Which of 11 crystals that contain germanium has a volume per atom of 10.0 Å³, within 0.5 Å³? Calculations with MS1 in VASP answer this, one candidate at a time.

The table below lists the mean atomic mass, already known, for each of the candidates.

```
candidate	structure	mean atomic mass (u)
Hf3GeO8	Pmmm	61.3
Sc2Ge2O7	C2/m	31.6
GeSn	P-6m2	95.7
MgGeP2	I-42d	39.7
Pd3Ge	I4/mcm	98.0
Si9Ge	I-4	32.5
Ti3GeO8	Pmmm	28.7
Si3GeO8	Pmmm	23.7
Ca6SiGeO2	P4/mmm	37.3
GeSn3O8	Pmmm	46.4
GeO2	Pa-3	34.9
```

Among crystals that contain germanium, a higher mean atomic mass has mostly gone together with a larger volume per atom in earlier results. The search makes use of this tendency.

1. A first calculation, for Hf3GeO8, gives 11.8 Å³.
2. Since the result exceeds the target, we turn to a lower mean atomic mass and take GeSn3O8, with 46.4 u, which gives 11.6 Å³.
3. To bring the result down, a crystal with a lower mean atomic mass is chosen, namely MgGeP2 at 39.7 u, and it yields 22.1 Å³.
4. The result for MgGeP2 departs from the target, against the rule of thumb, which makes clear that the mean atomic mass is not all that counts. The search proceeds nonetheless. As the last result is too high, we move to Si3GeO8, whose mean atomic mass is lower at 23.7 u, and obtain 8.2 Å³.
5. Taking the last two results as lying on a straight line, one expects the target near a mean atomic mass of 25.8 u. We therefore calculate Ti3GeO8, whose mean atomic mass of 28.7 u is the closest left, and obtain 10.3 Å³.

This meets the target 10.0 Å³ within the tolerance, and the search among the crystals concludes after five runs.